# Screening crystals of space group P4/nmm by maximum atomic spin moment

We want to find, among 12 crystals of space group P4/nmm, one with a maximum atomic spin moment of 3.36 μB give or take 0.20 μB. Each candidate is calculated in turn using the unnamed plane-wave code with r2SCAN. Here is the mean nearest-neighbour distance for each candidate, as found in earlier calculations.

| candidate | mean nearest-neighbour distance (Å) |
|---|---|
| MnPbPF | 2.4471 |
| Sr2FeCuSO3 | 2.1944 |
| CaMnPF | 2.3559 |
| NaGdInHg | 3.1769 |
| LaMnPO | 2.4082 |
| TbCuAs2 | 2.6731 |
| LaCoSi | 2.5526 |
| SmClO | 2.5709 |
| NiRuGe | 2.4059 |
| ThCo2Ge2 | 2.5308 |
| DyPt2Si2 | 2.5707 |
| TiMnCo4Sn2 | 2.5866 |

For crystals of space group P4/nmm, earlier calculations suggest that mean nearest-neighbour distance and maximum atomic spin moment tend to rise together. The choice of the next candidate follows this trend.

The first candidate is DyPt2Si2, and its maximum atomic spin moment comes out at 4.67 μB. Too high, so we pick a candidate with a smaller mean nearest-neighbour distance. LaMnPO has 2.4082 Å and gives 3.72 μB. A straight line through the last two results puts the target at a mean nearest-neighbour distance of about 2.3466 Å. Of the candidates left, CaMnPF comes nearest with 2.3559 Å, and it gives 3.35 μB. This crystal meets the target within the tolerance. The search took three runs in total.